For TiO2 (I4_1/amd), the share of Ti replaced by Sn is sought at which the volume per atom equals 12.9 Å³ within 0.1 Å³. The search uses r2SCAN as implemented in the unnamed code. Runs may be carried out at 0, 25, 50, 75 and 100 %, and at no other settings.

Run one is made at 25 % and gives 12.0 Å³. Too low so far. A second run, needed to establish the direction, is made at 50 % and returns 12.6 Å³. Still short of the target, though heading the right way, so the next run goes on to 75 %. The result is 13.1 Å³. None of the available settings gives a result within tolerance. The nearest is 75 %, at 13.1 Å³. The target, 12.9 Å³, lies between the results for the neighbouring settings 50 % and 75 %, and a straight line between these reaches it at about 65 %.